**The biaxial strain in the (0001) plane needed for a given maximum zone-centre phonon frequency without LO shift of ZnCO3 (R-3c)**

The aim is a maximum zone-centre phonon frequency without LO shift of 1398.30 cm⁻¹ for ZnCO3 (R-3c), within 1.00 cm⁻¹, by changing the biaxial strain in the (0001) plane. Each setting was calculated with PBEsol, using VASP. Since the calculations can only be done at 0, +0.5, +1 and +1.5 %, the question really comes down to which of these settings gets closest.

I started at +0.5 %, which gives 1400.18 cm⁻¹. The value is too high, but a single run cannot show which way the setting should change. A second run at +1 % gives 1395.36 cm⁻¹. Neither +0.5 % nor +1 % gives a value within the tolerance, although the target of 1398.30 cm⁻¹ lies between their results and they are adjacent settings. The closest is +0.5 %, with 1400.18 cm⁻¹. A linear estimate places the target at about +0.70 %.